Calculations with PBE in Quantum ESPRESSO are carried out on 14 crystals of space group P-4m2, one at a time, to find one with a shear modulus of 167.03 GPa, within 3.00 GPa.

The following table gives the formation energy of each candidate, taken from previous calculations.

```
candidate  formation energy (eV/atom)
KNa3Te2                       -0.9286
LiInTe2                       -0.6260
Zn2TeSe                       -0.5785
Ga2AsP                        -0.3815
Al2BiAs                       -0.1491
Al2AsP                        -0.5552
Ge3C                           0.5348
ZrHfO4                        -3.4339
Ga2PN                         -0.2143
B2AsN                          0.1175
InAlN2                        -0.5756
GaInN2                        -0.1276
ScInN2                        -0.7559
Cd2TeSe                       -0.5216
```

Previous calculations on crystals of space group P-4m2 show a tendency for the shear modulus to be higher when the formation energy is higher. This tendency informs the choice of the next candidate.

Ga2AsP is taken as the first candidate. The calculated shear modulus is 45.67 GPa. This is too low, so a crystal with a higher formation energy is chosen next: B2AsN, with a formation energy of 0.1175 eV/atom. It gives 167.88 GPa. This crystal meets the criterion, and no further candidates need to be examined.